The study searches 8 sheets that contain sulfur for one with an electron affinity of 6.1 eV, within 0.1 eV. We compute the electron affinity for one candidate after another, using LDA in Quantum ESPRESSO 7.5. Before these calculations, we relax the crystal structures with r2SCAN. Previous calculations supply the band gap for each candidate, listed here.

| candidate | band gap (eV) |
|---|---|
| NbS2I2 | 1.449 |
| W2MoS6 | 1.641 |
| ZrS3 | 1.056 |
| NbS2Cl2 | 1.642 |
| HfSn3S8 | 0.663 |
| TiS3 | 0.166 |
| NbS2Br2 | 1.574 |
| Pt2SnS6 | 1.390 |

Earlier results for sheets that contain sulfur show that those with a larger band gap mostly have a smaller electron affinity. This guides the choice of candidates.

We begin with W2MoS6, which gives 4.4 eV. The result falls short of the target. We therefore pick HfSn3S8, whose band gap is smaller at 0.663 eV, and obtain 6.1 eV. With this result the search finds its crystal and stops after two runs.